The task here is to pick out, from 14 crystals of four elements, one with a band gap of 2.648 eV to within 0.200 eV. The band gap is calculated one crystal after another, using G0W0@PBE in VASP 6.6.1. Before these calculations, the structures had been relaxed with r2SCAN.

Here is the known mean atomic mass for every candidate:

```
candidate   structure  mean atomic mass (u)
Ga2In2AsP3         Pm                 67.12
CaTiAl2O6         R32                 23.79
La2ScAlO6         R-3                 44.58
CaZnC2O6          R-3                 22.55
Al2GaInS6          R3                 43.09
Sn4TeSeS6          C2                 72.81
CaTi2PbO6      P4/mmm                 43.90
LaYAl2O6         Imm2                 37.78
GaB2As2P         P3m1                 45.36
Ba2H3NO6        P-62m                 32.31
Na2LaYO4         C2/m                 42.22
MgAlGaSe4         I-4                 62.41
Y2TaNbO8           P2                 48.30
SrTi2PbO6      P4/mmm                 48.65
```

Past results on crystals of four elements point one way. A higher mean atomic mass usually comes with a smaller band gap, and that helps decide what to try.

The first run is for LaYAl2O6: 5.990 eV.

Too high. Going to a higher mean atomic mass, I picked MgAlGaSe4 (62.41 u), which gives 3.608 eV.

The last two results, joined by a straight line, point to a mean atomic mass of about 72.34 u. Among the candidates left, Sn4TeSeS6 is nearest, with 72.81 u, and gives 2.538 eV.

That matches the target of 2.648 eV, and the search is done after three runs.